I want the lattice parameter c of Co2NiPtSi4 (Pm) to come to 5.808 Å, within 0.003 Å, and I search for the pressure that achieves this with PBE calculations in VASP 6.6.1. For this exercise, runs are possible at 0, 1.5, 3, 4.5 and 6 GPa only.

My first run, at 3 GPa, gives 5.832 Å. The value so far is too high. Since pressure usually shortens the lattice parameters, I know which side to search on, and I try 4.5 GPa next. It gives 5.819 Å. A straight line through the last two runs reaches the target at about 5.8 GPa. The nearest setting available is 6 GPa, and it gives 5.806 Å. This meets the target of 5.808 Å within the tolerance, and the search stops.